### Li4SiSnP4 (Amm2): adjusting the pressure to reach a given lattice parameter a

We want to know the pressure for which the lattice parameter a of Li4SiSnP4 (Amm2) comes to 9.74 Å within 0.04 Å. Calculations with PBEsol, carried out in GPAW, will tell us. For this task, the runs have been set up at 0, 3, 6 and 12 GPa and at no other settings.

At 6 GPa, where we start, the calculation gives 9.85 Å. Our current result is too high, and we know that pressure usually shortens the lattice parameters. This tells us which side of the range to search, and the next run, with 12 GPa, gives 9.66 Å. Although the target of 9.74 Å lies between the results for 6 GPa and 12 GPa, which are neighbours among the available settings, neither result is close enough to count. The best we can report is 12 GPa, giving 9.66 Å. Interpolating linearly between the two results suggests that the target would be reached at about 9.5 GPa.